The question here is which biaxial strain in the (001) plane brings the mean nearest-neighbour distance of Al3InN4 (Pm) to 1.9289 Å within 0.0009 Å. It is answered with MACE-MPA-0+D3(BJ) calculations in MACE. At settings other than 0, +1, +2 and +3 %, no runs could be done.

At 0 %, the first calculation gives 1.9115 Å.

Up to this point the value was too low. It is known that stretching a crystal usually moves its atoms apart, so the search moved to +2 % and obtained 1.9270 Å.

The direction was right, but the step was too small. A run further on, at +3 %, gives 1.9315 Å.

Both +2 % and +3 % miss the target of 1.9289 Å, one from above and one from below, and no setting lies between them. The closer one is +2 %, which gave 1.9270 Å. Drawing a straight line between the two results gives about +2.4 % for the target.

For reference, the runs above are listed in the table below in the order they were performed.

| strain (%) | mean nearest-neighbour distance (Å) |
|---|---|
| 0 | 1.9115 |
| 2 | 1.9270 |
| 3 | 1.9315 |